Tuning the lattice parameter a of ZrHf2O6 (P-3m1) by pressure

At what pressure does ZrHf2O6 (P-3m1) have a lattice parameter a of 3.5302 Å, within 0.0020 Å? Calculations with PBEsol in the unnamed code answer this. The data cover the settings 0, 2.5, 5 and 10 GPa and no others.

The search begins at 0 GPa, with a result of 3.5711 Å. The value so far is too high. Since pressure usually shortens the lattice parameters, the next setting is 2.5 GPa, on the side this points to. It gives 3.5600 Å. The last two runs, joined by a straight line, point to roughly 9.2 GPa. 10 GPa is the closest setting available and yields 3.5291 Å. Here the result is close enough to 3.5302 Å to fall within the tolerance, which ends the search.

All runs are collected in the following table, in the order carried out.

| pressure (GPa) | a (Å) |
|---|---|
| 0 | 3.5711 |
| 2.5 | 3.5600 |
| 10 | 3.5291 |